## Search over biaxial strain in the (110) plane for a prescribed mean nearest-neighbour distance of FeNi6Pt (P4/mmm)

To identify the biaxial strain in the (110) plane giving a mean nearest-neighbour distance of 2.481 Å (tolerance 0.001 Å) for FeNi6Pt (P4/mmm), we performed EAM calculations in LAMMPS at several settings. Runs are available at -1, -0.5, 0, +0.5 and +1 % and at no other settings.

The first run, at 0 %, gives 2.489 Å. The value obtained so far is too high. Since stretching a crystal usually moves its atoms apart, the next run was made at −0.5 %, which gives 2.481 Å. As this falls within the tolerance, the search stops, having taken two runs in total.